Question: at what biaxial strain in the (0001) plane is the volume per atom of Pt3Ru5 (P-6m2) equal to 14.28 Å³, within 0.03 Å³? Method: r2SCAN calculations with VASP 6.6.1. The choice is limited to -2, -1, 0, +1 and +2 %, the only settings at which runs can be made.

We start at -2 % and get 13.92 Å³. The value is too low. Since stretching a crystal usually gives it more volume, the next setting to try is -1 %, which gives 14.09 Å³.

Draw a straight line through the last two results: it hits the target near +0.1 %. The nearest setting we can use is 0 %, and it gives 14.27 Å³. 14.27 Å³ at 0 % meets the target. In total we needed three runs.